For Ru6WMo (P-6m2), the task is to tune the biaxial strain in the (0001) plane until the mean nearest-neighbour distance is 2.687 Å, within 0.001 Å. Each setting is calculated with PET-OMat-S in UPET 0.3.1. We can run the calculation at 0, +1, +2 and +3 %, but not at settings between these values.

At +3 %, the starting point, the result is 2.678 Å. The first run already used the setting at the end of the range, and its value came out too low. Only settings on one side remain, so the next run used +2 %, which gave 2.682 Å. From a linear estimate through the last two points, the target lies near +0.8 %. We ran the closest available setting, +1 %, and obtained 2.687 Å. This lies close enough to the target value of 2.687 Å, so no further runs are needed.